### The density of Fe6CoPt (P4/mmm) as we varied the biaxial strain in the (001) plane

What we set out to find was the biaxial strain in the (001) plane that brought the density of Fe6CoPt (P4/mmm) to 10.315 g/cm³ within 0.010 g/cm³, using PBEsol calculations in VASP 6.6.1. Only the settings 0, +1, +2 and +3 % are admissible for the calculations.

To begin with we ran at 0 %, and the result was 10.381 g/cm³.

At this point the value was too high. We knew that stretching a crystal usually lowers its density, so we moved to +1 %, which gave 10.314 g/cm³.

That fell inside the tolerance, and we were done after two runs.

For exactly 10.315 g/cm³, interpolating between the runs gave a setting of about +0.99 %.